We want a crystal with a maximum zone-centre phonon frequency without LO shift of 99.60 cm⁻¹, give or take 20.00 cm⁻¹, from a set of 10 crystals of space group I4/mmm. Each candidate gets its own PET-OMat-S calculation in UPET 0.3.1. Earlier calculations give the mean nearest-neighbour distance for each candidate:

```json
[
  {"candidate": "TaNb4N5", "mean nearest-neighbour distance (Å)": 2.19},
  {"candidate": "Ga2InN3", "mean nearest-neighbour distance (Å)": 2.11},
  {"candidate": "LaC2", "mean nearest-neighbour distance (Å)": 1.74},
  {"candidate": "TaAl2Ag", "mean nearest-neighbour distance (Å)": 2.85},
  {"candidate": "NbGe3", "mean nearest-neighbour distance (Å)": 2.76},
  {"candidate": "HfAu2", "mean nearest-neighbour distance (Å)": 2.91},
  {"candidate": "AgSn3", "mean nearest-neighbour distance (Å)": 3.27},
  {"candidate": "ZrIn8", "mean nearest-neighbour distance (Å)": 3.21},
  {"candidate": "ZrCu2Si2", "mean nearest-neighbour distance (Å)": 2.44},
  {"candidate": "Hf2TiVN4", "mean nearest-neighbour distance (Å)": 2.19}
]
```

Earlier results for crystals of space group I4/mmm show that those with a larger mean nearest-neighbour distance mostly have a lower maximum zone-centre phonon frequency without LO shift. We use this to choose the next candidate. For TaNb4N5, the first candidate, the calculation gives 567.33 cm⁻¹. That is above the target. A crystal with a larger mean nearest-neighbour distance should help, so TaAl2Ag (2.85 Å) is next, giving 277.18 cm⁻¹. Drawing a straight line through the last two results, the target should lie near a mean nearest-neighbour distance of 3.25 Å. The closest remaining candidate is AgSn3 (3.27 Å), which gave 110.89 cm⁻¹. This crystal meets the target, and we stop.